Band gap of crystals of space group Pm: screening for a target value

Task: among 12 crystals of space group Pm, find one with a band gap of 1.235 eV ± 0.200 eV. Candidates are calculated one by one with GLLB-SC in GPAW. Geometries: relaxed earlier with PBEsol.

The mean atomic mass, already known, is listed for each candidate:

| candidate | mean atomic mass (u) |
|---|---|
| ZrHfTi2S8 | 51.8 |
| Al3InN4 | 31.5 |
| MgZnPI | 61.9 |
| BiSbTe2S | 123.6 |
| Cd3HgSeS3 | 89.1 |
| Si3Ge3N8 | 29.6 |
| Mg5Zn3Cd2Te10 | 90.9 |
| MgZn3S4 | 43.6 |
| GaAl3N4 | 25.8 |
| Si5SnC6 | 27.6 |
| ZrSi2N4 | 29.1 |
| Al3GaAs2P2 | 45.3 |

For crystals of space group Pm, a higher mean atomic mass has mostly been found together with a smaller band gap in earlier results. The next candidate was selected on this basis.

Starting with GaAl3N4, a band gap of 5.462 eV is obtained. To bring the value down, BiSbTe2S is calculated (mean atomic mass 123.6 u, higher): 0.622 eV. Too low. Next is Cd3HgSeS3, whose mean atomic mass is lower (89.1 u). Result: 1.310 eV. With this result the search ends, since this crystal is the one being looked for.